In this example, runs with PBE+D3(BJ) in the unnamed code are made at different settings of uniaxial strain along z until the minimum direct gap of HfS2 (CdI2 type) lies within 0.01 eV of 1.72 eV. Calculations are available only at the following settings: -3, -2.5, -2, -1.5, -1, -0.5, 0, +1.5, +2 and +3 %.

The first run, at 0 %, gives 1.81 eV.

The value is too high. To learn which way it moves, a second run is made at −1.5 %, and the result is 1.76 eV.

The last two results, joined by a straight line, meet the target at about −2.70 %. At −2.5 %, the available setting closest to this, the result is 1.69 eV.

A straight line through the last two runs reaches the target at about −2.07 %. The nearest available setting is −2 %, which gives 1.72 eV.

The target is reached within the tolerance after four runs, and the search ends here.

The table below lists all runs described above, in the order in which they were made.

| strain (%) | minimum direct gap (eV) |
|---|---|
| 0 | 1.81 |
| −1.5 | 1.76 |
| −2.5 | 1.69 |
| −2 | 1.72 |